This memo reports a search for the pressure at which Mn3Fe3GeSn (P-6m2) has a density of 9.218 g/cm³, to within 0.040 g/cm³. All runs use CHGNet 0.3.0 in the chgnet package. Only the following settings can be checked: 0, 2.5, 5 and 10 GPa.

The first run, at 0 GPa, gives 8.470 g/cm³.
At this stage the value is too low. Given that pressure raises the density, 5 GPa is the setting to try. It returns 8.893 g/cm³.
From the last two points, a linear estimate places the target at about 8.8 GPa. The run at 10 GPa, the closest setting, returns 9.223 g/cm³.
The result meets the target (9.218 g/cm³) within tolerance. Search complete.